The question: at which share of Ga replaced by Al does the band gap of LiGaO2 (R-3m) reach 6.41 eV, within 0.10 eV? We answer it with PBEsol calculations in VASP 6.6.1. Only 0, 33.3, 66.7 and 100 % can be used as settings.

First run: 33.3 %. Result: 4.46 eV. This is too low. One run does not show which way to go. So a second run is made at 100 %. It gives 6.37 eV. The tolerance is met, and no further run is needed.